Using VASP with PBE, a series of runs is made to locate the biaxial strain in the (0001) plane at which the volume per atom of SiC (P6_3mc) matches 10.96 Å³ to within 0.02 Å³. Only the settings 0, +0.8, +1.6 and +2.4 % are available for these runs.

The first run, at 0 %, gives 10.50 Å³. It is known that stretching a crystal usually gives it more volume. With the present value too low, the search therefore moves to +1.6 %, which returns 10.80 Å³. The last two points, joined by a straight line, meet the target at around +2.45 %. Taking the nearest available setting, +2.4 %, the result is 10.96 Å³. This is within tolerance of the target, so the search ends here.